This section determines, by PET-MAD-S 1.6 calculations in UPET, the biaxial strain in the (001) plane that brings the volume per atom of Ba2Tl2CuO6 (Cmce) to 15.53 Å³ with a tolerance of 0.02 Å³. Runs may be carried out at -2.4, -1.6, -0.8 and 0 %, and at no other settings.

At 0 %, the starting point, the result is 16.01 Å³.

It is known that stretching a crystal usually gives it more volume. With the present value too high, the search therefore moves to -0.8 %, which returns 15.85 Å³.

On a linear estimate from the two most recent runs, the target lies near -2.40 %. A run at -2.4 %, the nearest available setting, gives 15.54 Å³.

This falls within tolerance, so the search is complete after three runs.